Among 12 crystals that contain lutetium, a crystal with a bulk modulus of 107.6 GPa, within 3.0 GPa, was sought. Candidates were calculated one after another with PET-OMat-S+D3(BJ) in UPET.

Values of the volume per atom, taken from earlier calculations, were available for all candidates and are listed below.

| candidate | structure | volume per atom (Å³) |
|---|---|---|
| LuVS4 | I4_1/amd | 22.5 |
| Lu2ZnS4 | spinel | 22.0 |
| La3LuN4 | Pm-3m | 17.1 |
| LuY2Ni3Sb3 | P3m1 | 20.2 |
| LuCuIN | P3m1 | 19.4 |
| LuScCl6 | R3 | 27.0 |
| LuScB2S6 | R-3 | 19.6 |
| LuNiP | half-Heusler | 16.0 |
| LuAgTeSe | R3m | 24.8 |
| Lu2O3 | P-3m1 | 12.4 |
| Lu3NiPt2Bi3 | Imm2 | 22.9 |
| LaLuO3 | P-6m2 | 19.7 |

Among crystals that contain lutetium, a larger volume per atom had mostly gone with a lower bulk modulus in earlier results, and the candidates were chosen accordingly. First, La3LuN4 was calculated, giving 134.8 GPa. A result that high called for a larger volume per atom. The next candidate, LaLuO3, with a volume per atom of 19.7 Å³, gave 107.9 GPa. This was the crystal that had been looked for, and the search ended.